For Ba2TiSi2O8 (P4bm), the question was which biaxial strain in the (100) plane would bring the density to 4.640 g/cm³, within 0.006 g/cm³. Runs with LDA in Quantum ESPRESSO 7.5 were made to settle it. Runs could be carried out only at -2.25, -1.5, -0.75 and 0 %, so the search was restricted to these settings.

Starting at -2.25 %, we found 4.724 g/cm³. Given a value that was too high, and given that stretching a crystal usually lowers its density, the search moved to -0.75 %. The calculation returned 4.637 g/cm³.

The value was within the tolerance of the target, which ended the search. Between the runs, interpolation gave about -0.802 % as the setting for exactly 4.640 g/cm³.